# Finding a crystal with a given formation energy among crystals of space group I4/mmm that contain platinum

We search 9 crystals of space group I4/mmm that contain platinum for one with a formation energy of -0.1181 eV/atom, within 0.0200 eV/atom. One candidate at a time is calculated with SevenNet-0 in SevenNet 0.13.0. The mean atomic mass is known for all candidates and is given below.

```
candidate  mean atomic mass (u)
Fe2CoPt                    91.4
Fe2NiPt                    91.4
Pt2Ru3                    138.7
Ni3Pt2                    113.2
Co2NiPt                    92.9
Pd2Pt3                    159.6
Fe2PdPt                   103.3
MnAl4Pt                    59.7
Al6CuPt2                   68.4
```

For crystals of space group I4/mmm that contain platinum, earlier results give a useful rule: when the mean atomic mass is higher, the formation energy is mostly higher too. The choice below follows this rule. The first candidate is Pt2Ru3. Its formation energy comes out as 0.0798 eV/atom. Too high. Following the rule of thumb, we pick Ni3Pt2, with a lower mean atomic mass of 113.2 u. The result is 0.0895 eV/atom. Here the rule of thumb fails. The result for Ni3Pt2 moved away from the target, so the mean atomic mass is not the whole story. We keep searching. To lower the result, we choose a lower mean atomic mass. The candidate Fe2CoPt (91.4 u) gives -0.1243 eV/atom. The result for Fe2CoPt, -0.1243 eV/atom, meets the target. In total, three runs were made.